# Choice of a crystal with a prescribed elastic constant C11 from crystals of space group P-6 that contain nitrogen

Among 10 crystals of space group P-6 that contain nitrogen, one with an elastic constant C11 of 444 GPa, within 10 GPa, was sought by calculating candidates in sequence with UPET and PET-OMat-S.

The mean nearest-neighbour distance of each candidate is known from earlier calculations and is listed in the following table.

```
candidate	mean nearest-neighbour distance (Å)
Sc3V3N8	1.84
Hf3Si3N8	1.84
Ti3Si3N8	1.80
TaNb2V3N6	1.99
TiTaN2	2.06
Ta2NbN3	2.09
VMo2N3	2.02
TaWCN	2.08
VW2N3	2.03
Hf3Ge3N8	1.92
```

Among crystals of space group P-6 that contain nitrogen, a larger mean nearest-neighbour distance has mostly gone with a higher elastic constant C11 in earlier results. This guided the choice of candidates.

I began with Hf3Si3N8, which gave 209 GPa. To bring the value up, I chose VW2N3, whose mean nearest-neighbour distance is larger at 2.03 Å. Its result was 410 GPa. From the last two results, a linear estimate pointed to a mean nearest-neighbour distance of about 2.06 Å. Among the remaining candidates, TiTaN2 was closest, with 2.06 Å, and its result was 441 GPa. Its value matches the target of 444 GPa within the tolerance, so this is the crystal I was looking for.